The question was at which pressure the mean nearest-neighbour distance of VGaO4 (Cmmm) reaches 1.880 Å, within 0.002 Å. We answered it with SevenNet-l3i5 calculations in SevenNet. The possible settings were 0, 5, 10 and 15 GPa, and runs were restricted to these.

The search began at 0 GPa. The result was 1.904 Å. Because pressure usually brings the atoms closer together and the last result was too high, the next setting followed directly: 5 GPa. Its run gave 1.891 Å. Drawing a straight line through the last two results put the target near 9.2 GPa. The closest setting we could use was 10 GPa. It gave 1.880 Å. That result met the target of 1.880 Å, and no further runs were made.

The runs described above are collected in the following table, in the order they were made.

```
pressure (GPa),mean nearest-neighbour distance (Å)
0,1.904
5,1.891
10,1.880
```